The search covers 15 crystals of space group R3 that contain sulfur, with the aim of finding a density of 3.966 g/cm³ (tolerance 0.100 g/cm³). Candidates were calculated one after another with PET-OMat-S in UPET 0.3.1.

Known values of the mean atomic mass for the candidates are as follows.

\begin{tabular}{lr}
\hline
candidate & mean atomic mass (u) \\
\hline
Li2WSnS6 & 51 \\
Y3Au3Se5S & 107 \\
Pd4Se7S & 84 \\
AlGaIn2S6 & 52 \\
Y3Au3SeS5 & 91 \\
MgTiSb2S6 & 51 \\
Al3GaS6 & 34 \\
Li2CrGeS6 & 33 \\
MgTiBi2S6 & 68 \\
Ni3SeS & 57 \\
Fe4Te3S5 & 64 \\
Mg2ZrVS6 & 38 \\
Pd4Te3S5 & 81 \\
MgTiIn2S6 & 49 \\
Li2TaNbS6 & 48 \\
\hline
\end{tabular}

Earlier results for crystals of space group R3 that contain sulfur show that those with a higher mean atomic mass mostly have a higher density. This trend guided the choice of candidates.

The calculation for Mg2ZrVS6, taken first, yields 3.188 g/cm³. The value lies below the target. MgTiIn2S6, whose mean atomic mass is higher at 49 u, was calculated next and gives 3.877 g/cm³. This crystal is the one sought, and the search ends after two runs.